### Finding the biaxial strain in the (0001) plane that gives TaNbCo4 (P-6m2) a chosen density

I want to find the biaxial strain in the (0001) plane at which TaNbCo4 (P-6m2) has a density of 11.293 g/cm³, within 0.020 g/cm³. For this I use SevenNet-0 in SevenNet 0.13.0. Runs are possible at -2.4, 0, +1.2 and +2.4 %, and at no other settings.

At 0 % I obtain 11.053 g/cm³.

So far the result is too low, and I know that stretching a crystal usually lowers its density. That points me to -2.4 %. It gives 11.280 g/cm³.

This is near enough to 11.293 g/cm³, and the search is finished.